How the mean nearest-neighbour distance of Li3P (P6_3/mmc) depends on biaxial strain in the (0001) plane: status of the search

The question for Li3P (P6_3/mmc) is at which biaxial strain in the (0001) plane its mean nearest-neighbour distance reaches 2.4399 Å, within 0.0020 Å. I am answering it with PBE+D3 calculations in VASP 6.6.1. My runs are restricted to 0, +1, +2 and +3 %.

I started at 0 %, which gives 2.4260 Å. The value so far was too low. Since stretching a crystal usually moves its atoms apart, I moved to +2 %, on the side this points to, and obtained 2.4556 Å.

On a linear estimate through the last two runs, the target lies at about +0.9 %. I used +1 %, the nearest available, and obtained 2.4406 Å. That is close enough to the target of 2.4399 Å, and the search ends here.